Our task is to find, among 12 crystals of space group I4/mmm that contain gold, a crystal with a density of 14.882 g/cm³, within 0.300 g/cm³. Each candidate gets its own MACE-MPA-0 calculation in MACE. We already know the mean atomic mass of every candidate, so we list it here:

| candidate | mean atomic mass (u) |
|---|---|
| Hf2Au | 184.65 |
| Zr2Au | 126.47 |
| LaAu2Ge2 | 135.62 |
| Au2Pd | 166.79 |
| AuSn3 | 138.28 |
| NdAu2Sn2 | 155.12 |
| YAu2 | 160.95 |
| Ba3Au2O6 | 81.99 |
| AlCu5Au2 | 92.33 |
| Au3Pd | 174.33 |
| Nb3Au4 | 152.37 |
| InAu2 | 169.59 |

For crystals of space group I4/mmm that contain gold, earlier results tell us something useful: when the mean atomic mass is higher, the density is mostly higher too. So we let the mean atomic mass steer the search. We begin with NdAu2Sn2 and get 10.449 g/cm³. That lands too low. We choose Hf2Au, which has a higher mean atomic mass of 184.65 u, and get 15.085 g/cm³. This crystal fits 14.882 g/cm³, and the search ends here after two runs.